## Search over biaxial strain in the (0001) plane for a target density in Ta2VWN4 (P3m1)

Calculations with PBEsol in VASP 6.6.1 were used to determine at which biaxial strain in the (0001) plane the density of Ta2VWN4 (P3m1) comes to 14.1 g/cm³, within 0.1 g/cm³. Runs are available at -3.6, -2.4, -1.2 and 0 % and at no other settings, which means the setting in question can only be one of these.

A first calculation at -1.2 % yields 13.9 g/cm³. It is known that stretching a crystal usually lowers its density. With the current value too low, this pointed the search toward -3.6 %, and the run there gave 14.4 g/cm³. Drawing a straight line through the two most recent points puts the target at roughly -2.2 %, and the run at -2.4 %, the nearest available setting, yields 14.2 g/cm³. After three runs, the setting -2.4 % gives 14.2 g/cm³ and thus meets the target of 14.1 g/cm³.